# Picking one of the crystals of space group I-4m2 by its maximum zone-centre phonon frequency without LO shift

I searched 16 crystals of space group I-4m2 for one with a maximum zone-centre phonon frequency without LO shift of 501.9 cm⁻¹, allowing 20.0 cm⁻¹ either way. The maximum zone-centre phonon frequency without LO shift of each candidate came from a separate PBE calculation in VASP.

Here is the volume per atom of each candidate, taken from earlier calculations:

| candidate | volume per atom (Å³) |
|---|---|
| Zn4BeSe5 | 22.279 |
| Ga3As2N | 19.169 |
| Ga3Sb2P | 26.738 |
| GaIn2As2P | 26.579 |
| Cd5Te2S3 | 29.833 |
| ZrHfS4 | 24.084 |
| Y2GaInN4 | 13.339 |
| MgScTe2I | 35.538 |
| HfSiO4 | 11.505 |
| RbCd2AsS | 33.203 |
| AlIn2Sb3 | 34.272 |
| Ga5AsP4 | 21.391 |
| Zn2HgTe2Se | 29.682 |
| Hf2SiPbO8 | 12.546 |
| MgCd2Se3 | 28.807 |
| TaAlO4 | 11.769 |

The choice is guided by earlier results for crystals of space group I-4m2: in those, a larger volume per atom mostly came with a lower maximum zone-centre phonon frequency without LO shift.

1. The search begins with Hf2SiPbO8. Its maximum zone-centre phonon frequency without LO shift is 896.0 cm⁻¹.
2. The value is too high. Going to a larger volume per atom leads to Ga3Sb2P at 26.738 Å³, which gives 303.6 cm⁻¹.
3. From a linear estimate based on the last two results, a volume per atom of about 21.987 Å³ is needed. Among the remaining crystals Zn4BeSe5, at 22.279 Å³, is nearest to that. It gives 488.9 cm⁻¹.

This crystal is the answer, since its result is within the tolerance of the target.